The aim is to identify one of 11 crystals of four elements with a Debye temperature of 195 K, accurate to 9 K, and LDA calculations in GPAW are carried out candidate by candidate.

Earlier calculations provide the volume per atom for every candidate, as summarised below.

```
candidate	structure	volume per atom (Å³)
AlGa2InS6	R3	18.3
MgCd2Te2S	I-4m2	29.2
Cd3HgTe2Se2	Pmm2	29.9
Na4MgZn3As4	I-42m	19.7
SrCaFe4As4	Cmmm	16.0
BaSr3Li4P4	C2/m	21.7
TiTaRuW	F-43m	14.9
AlGa2AsP2	I-4m2	20.8
ScAlInN3	P3m1	10.4
Al2CuAgS4	I-4	18.8
RbMg4As2P	P4/mmm	23.8
```

The choice of candidates was guided by earlier results for crystals of four elements, in which a larger volume per atom is mostly accompanied by a lower Debye temperature. ScAlInN3 is taken as the first candidate and yields 717 K. As the result exceeds the target, the search turns to a crystal with a larger volume per atom, namely Cd3HgTe2Se2 (29.9 Å³), and obtains 162 K. Joining the last two results by a straight line suggests a volume per atom near 28.7 Å³. The nearest remaining candidate is MgCd2Te2S, with 29.2 Å³, for which the result is 184 K. The value lies below the target, which points to a candidate whose volume per atom is smaller. For BaSr3Li4P4, with 21.7 Å³, the result is 390 K. The value lies above the target, which points to a candidate whose volume per atom is larger. For RbMg4As2P, with 23.8 Å³, the result is 284 K. Taken together, the results obtained so far and the rule that guided the search place the desired crystal at a volume per atom between 23.8 Å³ and 29.2 Å³, yet none of the untried candidates falls within that window. The closest value came from MgCd2Te2S, at 184 K.